The task was to set the pressure so that Y2GaInO6 (P-6m2) had a lattice parameter a of 3.500 Å, within 0.004 Å. Calculations with PBEsol in VASP answered it. The available settings were 0, 4, 8, 12 and 16 GPa. No others could be used.

We started at 0 GPa. The result was 3.590 Å. So far the result was too high. It is known that pressure usually shortens the lattice parameters. That pointed to 4 GPa as the next setting. The run gave 3.564 Å. The linear estimate from the last two runs was about 13.8 GPa. The nearest setting we could use was 12 GPa. There the value was 3.520 Å. We drew a straight line through the last two results. It hit the target near 15.6 GPa. We ran the closest setting, 16 GPa, and got 3.500 Å. The result was close enough to the target of 3.500 Å. The search ended after four runs.

The table shows each run in turn, from the first to the last.

```
pressure (GPa)  a (Å)
0               3.590
4               3.564
12              3.520
16              3.500
```